Among 12 crystals of four elements, we seek a crystal whose effective hole mass equals 1.542 mₑ to within 0.050 mₑ. Candidates are calculated one after the other with SCAN, using VASP. The structures used here are those obtained earlier by relaxation with PBE.

From earlier calculations, the band gap of the candidates is as follows.

```
candidate           band gap (eV)
ZnCd4Te3S2 (R3m)             0.39
Hf2SiSnO8 (Immm)             2.52
CdPbTeS (R3m)                0.48
AlGaWO6 (P-42_1m)            1.72
HfSi2GeO8 (P2/m)             2.41
ZnCdSeS (Cm)                 1.40
Y2Sc3AlN6 (Cm)               0.70
Li2ZnSnS4 (Pmn2_1)           2.20
Y2Sc3GaN6 (Cm)               0.87
Mg2Zn2CdO5 (R3m)             1.02
AlAgSeS (Cc)                 1.91
YScAl2O6 (R32)               4.50
```

In earlier results for crystals of four elements, the band gap and the effective hole mass mostly rise together, a larger band gap corresponding to a larger effective hole mass. This trend directs the search.

For Hf2SiSnO8, the first candidate, the calculation gives 1.629 mₑ. Since the value is too high, the search moves to a smaller band gap and takes HfSi2GeO8 (2.41 eV), which yields 1.559 mₑ. This crystal is therefore the one sought, and the search ends.